Among 10 sheets that contain gallium, the aim is to find one whose band gap is 2.015 eV, within 0.090 eV. Each candidate is calculated in turn with PBE+D4 using CP2K 2026.2. The candidates and their mean nearest-neighbour distance, as found in earlier calculations, are as follows.

| candidate | form | mean nearest-neighbour distance (Å) |
|---|---|---|
| Ga2SeS | single layer | 2.410 |
| GaTlSeS | single layer | 2.541 |
| GaSe | 2 layers | 2.463 |
| GaAgSeS | single layer | 2.462 |
| GaS | 2 layers | 2.342 |
| GaSbTeSe2 | 3 layers | 2.770 |
| Ga4TeSe2S | single layer | 2.453 |
| GaN | single layer | 1.855 |
| Ga2Te3 | single layer | 2.775 |
| Ga2Bi2Te2SeS3 | single layer | 2.645 |

For sheets that contain gallium, earlier results suggest that the band gap is mostly smaller where the mean nearest-neighbour distance is larger. The choice of candidates follows this trend.

1. The search starts with GaSe, whose band gap comes out as 1.472 eV.
2. To bring the value up, a crystal with a smaller mean nearest-neighbour distance is chosen: GaS, at 2.342 Å. It gives 2.025 eV.

This is the crystal the search was looking for, found after two runs.